### Ti2NiMo3 (Cm): lattice parameter b as controlled by pressure

Using MACE-MPA-0 in MACE, the pressure was adjusted from run to run to bring the lattice parameter b of Ti2NiMo3 (Cm) to 2.6536 Å, within 0.0020 Å. The available settings are limited to 0, 1.5, 3 and 6 GPa.

At 0 GPa, the starting point, the result is 2.6843 Å. The value so far is too high. Since pressure usually shortens the lattice parameters, the next run used 1.5 GPa, which gave 2.6751 Å. On a straight-line estimate the target falls at about 5.0 GPa, so the next run is at the nearest setting, 6 GPa. It gives 2.6532 Å. That lies close enough to 2.6536 Å, and the search stops after three runs.